Biaxial strain in the (010) plane required for a specified density in FeRuS4 (P2/m)

Target: a density of 5.55 g/cm³ for FeRuS4 (P2/m), tolerance 0.01 g/cm³. Variable: biaxial strain in the (010) plane. Calculations: PBEsol in ABINIT. Calculations can be carried out for 0, +0.5, +1 and +1.5 % only, and at no other setting.

The search starts at 0 %, which gives 5.62 g/cm³. Status: too high. Because stretching a crystal usually lowers its density, the search moves to +0.5 %, which yields 5.58 g/cm³. Drawing a straight line through the last two points puts the target near +0.88 %. The run at +1 %, the closest available setting, gives 5.55 g/cm³. The target of 5.55 g/cm³ is met within tolerance, and the search stops here.

The following table records each run described above, in the order performed.

```
strain (%)	density (g/cm³)
0	5.62
0.5	5.58
1	5.55
```